At which biaxial strain in the (001) plane does the volume per atom of Al4Ga2AsP5 (Cm) come to 20.988 Å³, within 0.040 Å³? The question is addressed by calculations with PBEsol, carried out in VASP 6.6.1. Calculations are available only at 0, +1, +2 and +3 %, so the question can be answered only for these settings.

A first calculation is made at 0 % and gives 20.743 Å³. As the result is too low and stretching a crystal usually gives it more volume, the search moves to +2 %. That run gives 21.236 Å³. A straight line through the last two runs reaches the target at about +1.0 %. The nearest available setting is +1 %, which gives 20.992 Å³. The result is close enough to the target value of 20.988 Å³, so the search ends after three runs.

In order of execution, the runs are summarized in the table below.

```
strain (%)  volume per atom (Å³)
0                         20.743
2                         21.236
1                         20.992
```